We determine the biaxial strain in the (001) plane at which the mean nearest-neighbour distance of BaSrRu2O6 (P4/mmm) reaches 2.139 Å to within 0.003 Å, using SevenNet-l3i5 calculations in SevenNet 0.13.0. The settings considered here are limited to -4.5, -3, -1.5 and 0 %.

A first run is performed at 0 % and gives 2.167 Å. The present value is too high. Because stretching a crystal usually moves its atoms apart, the appropriate next setting is −3 %, and this yields 2.137 Å. As this matches 2.139 Å within the tolerance, the procedure is complete after two runs. Interpolating between the calculated points, the target of 2.139 Å itself would be attained at about −2.80 %.